Which share of Cd replaced by Be gives CdTe (zinc blende) a maximum zone-centre vibration frequency of 501 cm⁻¹ within 10 cm⁻¹? Calculations with PBEsol in VASP 6.6.1 answer this. Calculations are available only at 0, 25, 75 and 100 %.

The search begins at 100 %, with a result of 542 cm⁻¹. Too high a value from the first run, made at the outermost setting, leaves one side to search. Running 75 % next yields 478 cm⁻¹. No available setting reaches the target of 501 cm⁻¹ within the tolerance. The target lies between the results at the neighbouring settings 75 % and 100 %, but neither is close enough. The closest is 75 %, with 478 cm⁻¹. A straight line between the two results reaches 501 cm⁻¹ at about 84 %.